Which of these 9 crystals of space group Pmn2_1 has a maximum zone-centre phonon frequency without LO shift of 307.32 cm⁻¹, within 20.00 cm⁻¹? We calculate the maximum zone-centre phonon frequency without LO shift one candidate at a time with rVV10 in the unnamed code.

We already have the mean nearest-neighbour distance for all candidates from earlier calculations. Here they are.

```
candidate,mean nearest-neighbour distance (Å)
WMoO6,1.7910
GeSnSe2,2.7156
Ge2SeS,2.5400
SnO,2.1666
GeSnTe2,2.9120
Sn2SeS,2.7470
WSe2,2.5856
GeSnO2,2.0343
Ge2BrN,2.1996
```

The choice follows a trend seen for crystals of space group Pmn2_1. Earlier results show that a larger mean nearest-neighbour distance mostly comes with a lower maximum zone-centre phonon frequency without LO shift.

Starting with GeSnSe2, we get 201.58 cm⁻¹. Too low. We move to a smaller mean nearest-neighbour distance and take WSe2, with 2.5856 Å, which gives 281.27 cm⁻¹. Drawing a line through the last two points, the target sits near a mean nearest-neighbour distance of 2.5431 Å. Ge2SeS comes closest with 2.5400 Å and gives 285.26 cm⁻¹. Too low, which points to a smaller mean nearest-neighbour distance. Ge2BrN, at 2.1996 Å, gives 561.76 cm⁻¹. After four runs, the picture is this: the rule points to a mean nearest-neighbour distance somewhere from 2.1996 Å to 2.5400 Å, and we have no untried candidate inside that range. The nearest result came from Ge2SeS, with 285.26 cm⁻¹.